Finding a target formation energy among crystals of three elements

The aim was to find, among 10 crystals of three elements, one whose formation energy is −0.4918 eV/atom to within 0.1000 eV/atom. I used r2SCAN in the unnamed plane-wave code and calculated one candidate at a time.

The table below lists the mean nearest-neighbour distance of each candidate, taken from earlier calculations.

```
candidate                  mean nearest-neighbour distance (Å)
Zr2SN2 (P6_3/mmc)                                        2.273
HfTiSi4 (F222)                                           2.580
TiNi2B (Heusler)                                         2.379
K3As5O9 (P31m)                                           1.905
Al2PtW (P4/mmm)                                          2.666
TiVO4 (P2_12_12_1)                                       1.825
SnSiO4 (Cmmm)                                            1.833
SrTiO3 (P6_3/mmc)                                        2.084
CaGeO3 (cubic perovskite)                                2.021
LiInTe2 (I-42d)                                          2.779
```

For crystals of three elements, earlier results indicate that a larger mean nearest-neighbour distance mostly goes with a higher formation energy, and I chose the candidates with this in mind.

The first candidate is TiVO4, and its formation energy comes out as −2.9619 eV/atom. Since the result is too low, the next candidate has a larger mean nearest-neighbour distance. I chose Al2PtW (2.666 Å), which gives −0.4511 eV/atom. This crystal is the one I was looking for.